Screening crystals of four elements for a target electronic permittivity

The task is to find, among 10 crystals of four elements, a crystal whose electronic permittivity is 4.21 to within 0.10. The electronic permittivity is computed with PBE in VASP 6.6.1, one crystal after another.

Previous calculations have already given the band gap of all candidates, summarised below.

```
candidate	structure	band gap (eV)
SrTi2SnO6	P4/mmm	1.6
Mg2HfTiO6	Pmm2	2.8
Mg4Al6SO12	I-43m	4.1
TaNbP2O10	P4mm	3.2
Na3LiBr2Cl2	Cmm2	4.3
MgSnB2O6	R-3	3.6
MgZn2GeO4	P3m1	1.0
Na2TaNbO6	Pmm2	2.0
Hf2SiSnO8	Cmm2	2.7
Cs2LiLaI6	Fm-3m	3.0
```

Previous results for crystals of four elements indicate that the electronic permittivity is mostly lower when the band gap is larger. That helps us choose among the candidates.

The first candidate is MgSnB2O6, and its electronic permittivity comes out as 3.38. With the value too low, the next choice is Cs2LiLaI6, which has a smaller band gap of 3.0 eV and gives 3.64. From the last two results, a linear estimate gives a band gap of about 1.7 eV. Among the crystals not yet calculated, SrTi2SnO6 is closest with 1.6 eV. Its result is 7.59. A straight line through the last two results puts the target at a band gap of about 2.8 eV. Of the crystals left, Mg2HfTiO6 comes nearest (2.8 eV), and it gives 3.81. Fitting a straight line to the last two results points to a band gap of about 2.7 eV. The nearest candidate left is Hf2SiSnO8 with 2.7 eV, and we find 4.49. After five runs, we can close the search without a hit. The results and the guiding rule place the wanted band gap between 2.7 eV and 2.8 eV, and no remaining candidate lies there. The nearest value we found belongs to Hf2SiSnO8, with 4.49.